For Si (diamond), I want to know at which share of Si replaced by Ge the Debye temperature equals 376.12 K to within 9.00 K. I run GPAW with PBEsol at a series of settings to find out. My runs are restricted to 0, 25, 62.5, 87.5 and 100 %.

I started at 100 %, which gives 347.94 K. First run: extreme setting, value too low. Remaining settings lie on one side. Run at 62.5 % gives 420.61 K. A straight line through the last two runs reaches the target at about 85 %. The nearest available setting is 87.5 %, which gives 371.28 K. This meets the target within the tolerance, so I concluded the search after three runs.